GeBi2Te4 (single layer): biaxial strain in its plane required for a specified ionisation energy

For GeBi2Te4 (single layer), the biaxial strain in its plane is varied until the ionisation energy reaches 5.55 eV within 0.01 eV. All runs use r2SCAN in the unnamed plane-wave code. The workflow accepts 0, +1, +2 and +3 % as settings and no others.

The first run, at +2 %, gives 5.49 eV. Too low, but a single run cannot show which way to move. The second run, at +1 %, yields 5.44 eV. A straight line through the last two runs reaches the target at about +3.2 %. The nearest available setting is +3 %, which gives 5.55 eV. With this result inside the tolerance, the workflow finishes after three runs.